Using UPET 0.3.1 and PET-OMat-S, the longitudinal speed of sound is calculated for candidates from a set of 12 crystals of four elements, one at a time, until a value within 0.10 km/s of 4.16 km/s is found. The mean atomic mass of each candidate is already known and is listed below.

```
candidate    structure  mean atomic mass (u)
Mg2CrMoN4        P-3m1                  31.6
MgCu2GeTe4         I-4                  91.8
Zr2HfVN4          C2/m                  58.5
Sr4In2PN          Amm2                  78.1
Ti3Al2W3C4        P3m1                  66.4
Ta2CoNiSi2         R3m                  89.3
AlGa3BiAs3          Pm                  83.7
Al4SbAs2P          R3m                  51.3
Zn2Ge2AsP3          C2                  55.5
Al6Sb3As2P        Pmm2                  59.0
TaRuCN            P3m1                  77.0
Ga4Co6GeSn3         C2                  75.8
```

Selection rule, valid for crystals of four elements: a higher mean atomic mass mostly indicates a lower longitudinal speed of sound, according to earlier results.

Starting with Al6Sb3As2P, the calculation yields a longitudinal speed of sound of 5.22 km/s. The value is too high. Ga4Co6GeSn3, with its higher mean atomic mass of 75.8 u, is calculated next and yields 4.66 km/s. Joining the last two results by a straight line gives a mean atomic mass of about 90.8 u for the target. The closest candidate left is MgCu2GeTe4, at 91.8 u, which yields 3.65 km/s. From a linear estimate, the target corresponds to a mean atomic mass near 83.7 u. AlGa3BiAs3, with 83.7 u, is the nearest remaining choice and gives 4.19 km/s. The value lies within the tolerance around the target of 4.16 km/s, so this crystal is the one sought.